## Finding the strain along [001] under uniaxial stress at which YIr2Si2 (P4/nmm) reaches a target transverse strain

We look for the strain along [001] under uniaxial stress that brings the transverse strain of YIr2Si2 (P4/nmm) to 0.4 % (tolerance 0.1 %), using PET-OMat-S in UPET. Runs are possible only at -2.4, -1.2, +1.2 and +2.4 %.

We start at -2.4 % and get 0.9 %.

The value so far is too high. Since a crystal that is stretched in one direction usually shrinks across it, the next run uses +1.2 %. It gives -0.4 %.

By a straight line through the two latest runs, the target falls at about -1.0 %. The closest setting, -1.2 %, yields 0.4 %.

The run at -1.2 % gives 0.4 %, close enough to 0.4 %. That ends the search after three runs.